Adjusting the strain along [001] under uniaxial stress to bring In4AsP3 (Amm2) to a target volume per atom

In4AsP3 (Amm2): which strain along [001] under uniaxial stress gives a volume per atom of 26.151 Å³, to within 0.020 Å³? Calculations with PBEsol in VASP should answer this. Only -2, -1, 0, +1 and +2 % can be run, and nothing else is available.

The first calculation, at 0 %, comes out at 26.076 Å³. As the value is too low and stretching a crystal usually gives it more volume, the search moves to +1 %. This gives 26.151 Å³. Inside the tolerance, so search finished. Total: two runs.